Selecting from crystals that contain oxygen by basal-plane lattice thermal conductivity at 300 K

This brief records a search among 12 crystals that contain oxygen for a basal-plane lattice thermal conductivity at 300 K of 47.21 W/(m K) (tolerance 3.00 W/(m K)). Each candidate is calculated in turn with UPET at the PET-OMAD-S+D3(BJ) level. Known values of mean atomic mass for the candidates are listed in the following table.

| candidate | mean atomic mass (u) |
|---|---|
| AlInO3 (R3m) | 38.0 |
| TiGeO4 (I-4m2) | 30.7 |
| La2SO2 (P-3m1) | 68.4 |
| SiO2 (rutile) | 20.0 |
| BeO (wurtzite) | 12.5 |
| YCuO2 (R-3m) | 46.1 |
| BaO (P6_3/mmc) | 76.7 |
| LiCoO2 (R-3m) | 24.5 |
| ZrO2 (P4_2/nmc) | 41.1 |
| Na2HgO2 (I4/mmm) | 55.7 |
| ZnO (wurtzite) | 40.7 |
| GeO2 (rutile) | 34.9 |

Among crystals that contain oxygen, a higher mean atomic mass has in earlier results mostly gone together with a lower basal-plane lattice thermal conductivity at 300 K. The search makes use of this tendency. The first candidate is ZrO2, with a basal-plane lattice thermal conductivity at 300 K of 7.59 W/(m K). The value lies below the target. Moving to a lower mean atomic mass, the next choice is GeO2 (mean atomic mass: 34.9 u), with the result 38.22 W/(m K). The straight line through the two most recent results reaches the target near a mean atomic mass of 33.1 u. TiGeO4, with 30.7 u, is the closest candidate left. Its result is 21.33 W/(m K). The value for TiGeO4 runs counter to the rule of thumb, moving away from the target. Mean atomic mass is therefore not the sole guide, and further candidates are considered. Being too low, the last result points to a lower mean atomic mass. LiCoO2, with 24.5 u, is calculated next and gives 46.77 W/(m K). Since the value is sufficiently close to the target of 47.21 W/(m K), this is the crystal that was being looked for. The search required four runs.